The effective electron mass of Si2GeN4 (Cc) is to be brought to 0.39 mₑ, within 0.01 mₑ, by choosing the biaxial strain in the (001) plane. PBEsol calculations in GPAW are used. Calculations are available only at -1, 0, +1 and +2 %.

The first run is made at 0 %. The result is 0.49 mₑ. This exceeds the target. A second run is needed to find the direction. At -1 %, the value is 0.58 mₑ. By a linear estimate, the target lies at about +1.1 %. The run is made at +1 %, the nearest possible setting. It yields 0.43 mₑ. The last two runs define a straight line. It meets the target at about +1.5 %. The next run is at +2 %, the nearest setting. The result is 0.39 mₑ. This is close enough to the target. The search took four runs in all.